Take AlSb (wurtzite). We change its biaxial strain in the (0001) plane until the density is 4.31 g/cm³, within 0.01 g/cm³. The calculations are PBEsol, done in VASP 6.6.1. There are runs at -4.5, -3, -1.5 and 0 %. Those are the only settings we can use.

The search begins at 0 %, which gives 4.21 g/cm³. Right now we are too low. From physics, stretching a crystal usually lowers its density. So the next run should use -3 %. That run gives 4.41 g/cm³. Draw a straight line through the last two runs. It hits the target at about -1.5 %. The nearest setting we can use is -1.5 %, and it gives 4.31 g/cm³. This is close enough to 4.31 g/cm³. We are done, after three runs.

Below is the full list of runs. Each row is one run, in the order it was made.

| strain (%) | density (g/cm³) |
|---|---|
| 0 | 4.21 |
| -3 | 4.41 |
| -1.5 | 4.31 |